Here the question is which of 10 crystals that contain arsenic reaches a transverse speed of sound of 2.41 km/s, within 0.05 km/s. We answer it by calculating one candidate after another with PET-OMat-S in UPET.

Previous calculations fix the volume per atom of every candidate. The table below gathers these results.

```
candidate	volume per atom (Å³)
In5SbAs4 (I-4m2)	30.99
Nb3AsP2 (Imm2)	16.73
TiAs (NiAs type)	17.76
Fe3NiSb7As (Pm)	20.09
AlGa2In3As6 (P31m)	26.65
Ga5As4N (Imm2)	20.89
Al3Bi2As (P3m1)	30.01
Al5As4P (R3m)	22.99
NiAs2 (Pa-3)	16.17
AlGa2As3 (P3m1)	23.72
```

For crystals that contain arsenic, earlier results link a larger volume per atom to a lower transverse speed of sound in most cases, and the search relies on this link.

The first candidate is NiAs2, and its transverse speed of sound is 2.62 km/s. Since the value is too high, the search moves to Nb3AsP2, whose volume per atom is larger at 16.73 Å³. Its result is 3.80 km/s. The calculation for Nb3AsP2 departs from the target instead of approaching it. Other factors besides the volume per atom clearly play a part, and the search proceeds. To bring the result down, the next candidate is Al3Bi2As, whose volume per atom of 30.01 Å³ is larger. It gives 2.22 km/s. The linear estimate from the two latest results points to a volume per atom near 28.41 Å³. The closest remaining candidate is AlGa2In3As6, at 26.65 Å³, which yields 2.43 km/s. The search therefore ends with this crystal, after four runs.